I am looking for the shear strain between [001] and [110] at which the mean nearest-neighbour distance of Si (diamond) comes to 2.3390 Å (within 0.0010 Å), using PBEsol in VASP. Runs are possible only at 0, +1.5, +3 and +4.5 %, so the answer has to come from these settings.

My first calculation was at 0 %. The result is 2.3535 Å. Since the first value, taken at one end of the available settings, was too high, the remaining candidates all lie on a single side. Next comes +1.5 %, and it gives 2.3460 Å. A straight line through the last two runs reaches the target at about +2.9 %. The nearest available setting is +3 %, which gives 2.3388 Å. That is close enough to the target of 2.3390 Å, and the search ends here.